We seek the pressure for which the density of GeSnO4 (P321) equals 3.552 g/cm³ within 0.010 g/cm³. The calculations are done with PET-OMAD-S using UPET 0.3.1. The set of possible settings was limited to 0, 0.5, 1 and 2 GPa.

Run one is at 0 GPa, with a result of 3.472 g/cm³.

The value obtained so far is too low. Since pressure raises the density, the search moves to 1 GPa. This run gives 3.574 g/cm³.

Since the target falls between the values at 0 GPa and 1 GPa, we run at 0.5 GPa. This gives 3.525 g/cm³.

The settings 0.5 GPa and 1 GPa are neighbours, and their results bracket the target of 3.552 g/cm³. Both results miss the tolerance. The closest result, 3.574 g/cm³, comes from 1 GPa. Interpolating linearly between the two gives an estimate of about 0.78 GPa.